**Adjustment of the pressure for a chosen lattice parameter c of LuNbSe6 (Pm)**

At what pressure does the lattice parameter c of LuNbSe6 (Pm) come to 9.2516 Å, within 0.0100 Å? Calculations with PBE+D3(BJ) in VASP provide the answer. Only a fixed set of settings could be run, namely 0, 1, 2, 3 and 4 GPa.

I began at 1 GPa, which gave 9.3729 Å. It is known that pressure usually shortens the lattice parameters. Because the current value was too high, this pointed to 3 GPa as the next setting, and the run there gave 9.2154 Å. Because the target lies between the results for 1 GPa and 3 GPa, the next setting was 2 GPa, giving 9.2892 Å. This search found no suitable setting. For the neighbouring settings 2 GPa and 3 GPa, the results lie on either side of 9.2516 Å, each outside the tolerance. I take 3 GPa, at 9.2154 Å, as the closest, and linear interpolation suggests about 2.5 GPa.